Which of 11 crystals of space group Cm has a density of 3.840 g/cm³, to within 0.100 g/cm³? To answer this, the density is calculated for one candidate at a time, with PET-MAD-S 1.6+D3(BJ) in UPET 0.3.1.

The mean atomic mass is already known for every candidate and is listed in the table below.

\begin{tabular}{lr}
\hline
candidate & mean atomic mass (u) \\
\hline
YInN2 & 58 \\
Ga3Se2S & 67 \\
Bi4Sb2Te9 & 149 \\
Al6Sb3As2P & 59 \\
AlGaIn4As6 & 84 \\
Ga4SbAs2P & 73 \\
GaIn3Te2Se2 & 103 \\
Al2In2BAs5 & 67 \\
Bi2Sb2Te3S3 & 114 \\
GaB3AsN3 & 27 \\
Al2GaB3P6 & 28 \\
\hline
\end{tabular}

Since earlier results for crystals of space group Cm show the density mostly to be higher when the mean atomic mass is higher, the candidates are chosen with this in mind.

The search begins with GaIn3Te2Se2, for which the calculation gives 5.440 g/cm³.

The result is above the target. We therefore move to a lower mean atomic mass and take Al6Sb3As2P (59 u), which gives 3.872 g/cm³.

This crystal is therefore the one we were looking for, and no further candidates need checking.